# Crystals that contain gallium: screening for a given effective hole mass

Goal: find which of 11 crystals that contain gallium comes to an effective hole mass of 0.16 mₑ, within 0.01 mₑ. I ran rSCAN in GPAW, one candidate after another. Before these calculations, the structures had been relaxed with r2SCAN.

I collected the band gap of the candidates from earlier calculations in this table:

```
candidate	band gap (eV)
Ga4In2As3P3 (Cm)	0.9
Ga5As3P2 (Imm2)	1.4
Ga4SbAs3 (Pmm2)	0.5
AlGaIn2As4 (P-42m)	0.7
YGa5N6 (P-3m1)	1.0
Al2Ga6AsP7 (P3m1)	1.6
Ga5As2P3 (C2)	1.8
AlGa3Sb2P2 (Cm)	0.4
Ga2CdSe4 (I-4)	1.9
AlGa3SbP3 (Pmm2)	1.1
Al6GaAs6N (Cm)	1.1
```

Earlier results for crystals that contain gallium show that those with a larger band gap mostly have a larger effective hole mass. I used this to guide the choice. The search starts at Al6GaAs6N, whose effective hole mass is 0.26 mₑ. Since the result is above the target, I picked Ga4In2As3P3, with a smaller band gap of 0.9 eV. Its result is 0.16 mₑ. This is the crystal I was looking for, so the search ends here.